**Si (P6_3/mmc): setting the minimum optical phonon frequency by biaxial strain in the (10-10) plane**

The question is which biaxial strain in the (10-10) plane brings the minimum optical phonon frequency of Si (P6_3/mmc) to 99.12 cm⁻¹, within 0.50 cm⁻¹. Calculations with PBE in GPAW answer it. The set of possible settings is limited to -1, -0.5, 0, +0.5 and +1 %.

At 0 %, the first result is 102.38 cm⁻¹. The value is too high, and one run gives no direction. So the next run is at −1 %. It gives 96.19 cm⁻¹. The linear estimate from the last two runs is about −0.53 %. The closest setting on offer is −0.5 %. The result is 99.40 cm⁻¹. This matches the target within the tolerance. The search ends here.